Using MS1 in VASP, the share of Pd replaced by Ni was adjusted from run to run to bring the density of states near the Fermi level of CuPd2Sn (Pmmm) to 0.48 states/eV per atom, within 0.01 states/eV per atom. Geometry relaxation was done separately with r2SCAN, and the resulting structures were used as they stood. The available settings are limited to 0, 25, 62.5, 87.5 and 100 %.

The first run, at 0 %, gives 0.45 states/eV per atom.

An undershoot at the very first run, which used the outermost setting, leaves a single direction open. Moving one step in that direction, to 62.5 %, gives 0.54 states/eV per atom.

The last two runs, joined by a straight line, point to about 21 %. Taking the nearest available setting, 25 %, gives 0.48 states/eV per atom.

The result falls within the tolerance, which completes the search.